Aim: find the pressure at which AlB3N4 (P-6m2) has a minimum direct gap of 4.137 eV, within 0.010 eV. The runs use G0W0@PBE in VASP. These runs used structures relaxed previously with PBE+D3(BJ). Runs can only be done at 0, 0.5, 1 and 1.5 GPa. Nothing in between is available.

At 0 GPa the calculation returns 4.245 eV.

Value too high on the first run, at the limit of the range. With only one side left to try, 1 GPa is the obvious next step. It returns 4.038 eV.

The last two runs, joined by a straight line, point to roughly 0.52 GPa. Running at 0.5 GPa, the nearest available, gives 4.138 eV.

That is within the tolerance of the target, so the search stops here after three runs.